## Locating a desired Debye temperature among crystals that contain gold

This search covered 8 crystals that contain gold and sought a Debye temperature of 213 K, within 5 K. Each candidate was calculated individually with PBE using VASP 6.6.1.

For each candidate, the mean nearest-neighbour distance had been obtained in earlier calculations. These values are shown below.

```
candidate	structure	mean nearest-neighbour distance (Å)
Ni2AuIr	Pmmm	2.577
Cu3Au	Cu3Au type	2.674
K4AgAuBi2	C2/m	3.222
AlAuS2	P6_3/mmc	2.340
Na4Au2SbAs	Amm2	2.834
Al2Au	antifluorite	2.623
MgAuSn	half-Heusler	2.819
GaAuO2	P6_3/mmc	2.047
```

Earlier results for crystals that contain gold showed that those with a larger mean nearest-neighbour distance mostly had a lower Debye temperature. This trend guided the choice of candidates.

For AlAuS2, calculated first, the Debye temperature came out as 281 K.

As the result was too high, Cu3Au followed, with a larger mean nearest-neighbour distance of 2.674 Å. It gave 277 K.

Since the value exceeded the target, the next candidate was chosen with a larger mean nearest-neighbour distance. The calculation for Na4Au2SbAs (2.834 Å) yielded 176 K.

From a straight line through the two latest results, the target was expected near a mean nearest-neighbour distance of 2.775 Å. We therefore calculated MgAuSn, with 2.819 Å, and obtained 213 K.

This crystal was therefore identified as the one sought, and the search ended after four runs.